## Which of the crystals that contain indium has the wanted band gap

The task is to find, among 10 crystals that contain indium, one with a band gap of 0.936 eV, give or take 0.050 eV. Each candidate is calculated in turn with optB88-vdW in CP2K. A separate method, PBEsol, was used to relax the structures first. We already know the mean atomic mass of all candidates. Here it is:

```json
[
  {"candidate": "Sc3AlInN5", "structure": "R3m", "mean atomic mass (u)": 34.7},
  {"candidate": "InGaZnO4", "structure": "R3m", "mean atomic mass (u)": 44.8},
  {"candidate": "Al2GaInBN5", "structure": "R3m", "mean atomic mass (u)": 31.9},
  {"candidate": "Al5InP6", "structure": "P31m", "mean atomic mass (u)": 36.3},
  {"candidate": "Al2GaInBP5", "structure": "R3m", "mean atomic mass (u)": 40.4},
  {"candidate": "In3Cu4Au", "structure": "P-6m2", "mean atomic mass (u)": 99.5},
  {"candidate": "YGa2InN4", "structure": "R3m", "mean atomic mass (u)": 49.9},
  {"candidate": "In6I3N", "structure": "Fm-3m", "mean atomic mass (u)": 108.4},
  {"candidate": "Al2GaInBAs5", "structure": "R3m", "mean atomic mass (u)": 62.4},
  {"candidate": "GaInN2", "structure": "P3m1", "mean atomic mass (u)": 53.1}
]
```

Earlier results for crystals that contain indium show a pattern. Those with a higher mean atomic mass mostly have a smaller band gap. That helps steer the search.

Starting with GaInN2, we get 0.244 eV.

This is below the target. A candidate with a lower mean atomic mass should help, and Al2GaInBN5 has one, at 31.9 u. Its result is 1.140 eV.

A straight line through the last two results puts the target at a mean atomic mass of about 36.7 u. Of the candidates left, Al5InP6 comes nearest, at 36.3 u. It gives 2.039 eV.

With Al5InP6, the value went the wrong way. The mean atomic mass clearly does not tell the whole story. We continue. With the value above the target, a candidate with a higher mean atomic mass is needed, and YGa2InN4 (49.9 u) gives 0.921 eV.

This crystal matches 0.936 eV closely enough. The search is over.